**On the pressure required for a specified volume per atom in H4CN2O (Pnma)**

At which pressure does the volume per atom of H4CN2O (Pnma) come to 6.47 Å³, within a tolerance of 0.07 Å³? Calculations with CHGNet 0.3.0+D3(BJ), carried out in the chgnet package, are used to answer this. Runs were possible at 0, 2, 4 and 6 GPa only, and the discussion below is confined to these settings.

A first run is made at 0 GPa, yielding 7.94 Å³. At 4 GPa, the calculation gives 6.84 Å³. This setting was selected because the preceding value was too high and because pressure lowers the volume per atom. From the last two runs, a linear estimate gives about 5.3 GPa. Of the available settings, 6 GPa lies closest, and it yields 6.51 Å³. As this value is within the tolerance of the target, the search is concluded, having required three runs in total.